Question: which share of Sn replaced by Si brings the band gap of Li2SnF6 (P321) to 5.491 eV, within 0.060 eV? We use PBEsol calculations in VASP 6.6.1 to find out. Pick the setting from this list: 0, 33.3, 66.7 and 100 %. Other values cannot be run.

First we calculate at 66.7 %. This gives 5.957 eV.

This is too high. One run does not show which way to go. So we make a second run at 33.3 %. It gives 5.516 eV.

This lies within the tolerance. The search took two runs.